## Adjusting the minimum direct gap of CsF (rock salt) by pressure

This section follows a search for the pressure at which the minimum direct gap of CsF (rock salt) equals 9.99 eV within 0.04 eV, using GLLB-SC in GPAW 26.7.0. Before these calculations, the structures were relaxed with a different method, r2SCAN. It is worth keeping in mind that the runs are limited to a fixed set of settings, namely 0, 2, 4 and 6 GPa.

A first calculation at 0 GPa yields 10.70 eV.

Since the first run, made at the end of the range, gave a value that was too high, every setting that could lower it lies on the same side. We take 2 GPa next and find 10.48 eV.

A linear estimate based on the last two runs places the target at roughly 6.5 GPa. At 6 GPa, the closest setting we can use, the result is 9.97 eV.

This agrees with the target within the tolerance, which concludes the search.